At which biaxial strain in the (100) plane does the strain normal to the plane of HfNbC2 (P4/mmm) reach -0.85 %, give or take 0.09 %? Calculations with PET-MAD-S 1.6 in UPET can answer that. Runs are possible at -1.6, -0.8, +0.8 and +1.6 %, and at no other settings.

The first run, at +0.8 %, gives -0.42 %. Physics gives a clear hint here, since a crystal that is stretched in a plane usually gets thinner across it. As the value so far is too high, the next step is +1.6 %, which yields -0.84 %. The run at +1.6 %, with -0.84 %, meets the target, and the search ends after two runs.